Calculations with PBEsol (GPAW) were used to establish which biaxial strain in the (010) plane brings the density of W3MoSi8 (P2/m) to 9.236 g/cm³, with a tolerance of 0.040 g/cm³. At -3, -1.5, 0, +1.5 and +3 %, and at no other setting, runs could be performed.

At 0 %, the initial value is 9.012 g/cm³. Given that stretching a crystal usually lowers its density, and that the value so far is too low, the next setting is -3 %. It gives 9.478 g/cm³. The linear estimate based on the last two runs is about -1.4 %. Running at the nearest available setting, -1.5 %, yields 9.239 g/cm³. This lies within the tolerance, so the search ends here.